## Picking a crystal from crystals that contain magnesium by its Debye temperature

Among 10 crystals that contain magnesium, we look for one with a Debye temperature of 560.4 K, to within 10.0 K. Calculations use SevenNet-l3i5 in SevenNet, one candidate per run. The table below lists the volume per atom for each candidate, taken from earlier calculations.

```
candidate	volume per atom (Å³)
MgAg (CsCl type)	18.6
Mg3ZnO4 (R-3m)	9.8
MgSc3O (Pm-3m)	18.0
Mg2Zn2SeS3 (P3m1)	22.6
MgZnSiO4 (I2_12_12_1)	11.7
Mg2ZnHgO4 (P4mm)	11.8
MgZnO2 (R-3m)	9.9
Mg2HfSiAs4 (I-4)	26.2
MgZnCd2O4 (Amm2)	14.5
MgHg4Te4Se (I-4)	35.3
```

Earlier results for crystals that contain magnesium point to a trend. A larger volume per atom mostly comes with a lower Debye temperature, so we pick candidates accordingly.

For Mg2HfSiAs4, the first crystal calculated, the Debye temperature is 189.6 K.

The result is below the target, which points to a crystal with a smaller volume per atom. For Mg3ZnO4, with a volume per atom of 9.8 Å³, the value obtained is 675.2 K.

A straight line through the last two results puts the target at a volume per atom of about 13.7 Å³. Of the remaining candidates, MgZnCd2O4 comes closest, with 14.5 Å³, and gives 316.7 K.

Following a straight line through the last two points, we look for a volume per atom near 11.3 Å³. That leads to MgZnSiO4 (11.7 Å³), with a result of 508.9 K.

Because the result is too low, MgZnO2 is calculated next. Its volume per atom of 9.9 Å³ is smaller, and it yields 558.7 K.

The value is within the tolerance, so the search ends with this crystal after five runs.